Using RPBE in SIESTA, we searched for the biaxial strain in the (001) plane at which the band gap of TaNbO5 (P2_1/m) came to 1.61 eV, within 0.01 eV. The crystal structures used here had been relaxed beforehand with PBEsol. Because runs were possible at 0, +1.2, +2.4 and +3.6 % only, the search was restricted to this set of settings.

A first run was made at 0 %. It gave 1.81 eV. Since the first run had been at the end of the available settings and its value was too high, the remaining candidates all lay on one side. Running +2.4 % next gave 1.61 eV. This result was close enough to the target of 1.61 eV, and the search was stopped after two runs.